Calculations with PBEsol in GPAW 26.7.0 serve to find the pressure that brings the lattice parameter c of ZrTi2VSi4 (Pmmm) to 7.4432 Å, to within 0.0070 Å. Calculations are available only at 0, 5, 10 and 20 GPa, so the answer must be chosen from these settings.

The search begins at 0 GPa with a value of 7.5862 Å. The value so far is too high. Since pressure usually shortens the lattice parameters, the next run uses 5 GPa, which gives 7.5472 Å. A straight line through the two latest results gives about 18.3 GPa for the target. The nearest available setting, 20 GPa, yields 7.4413 Å. With this result inside the tolerance, the search stops.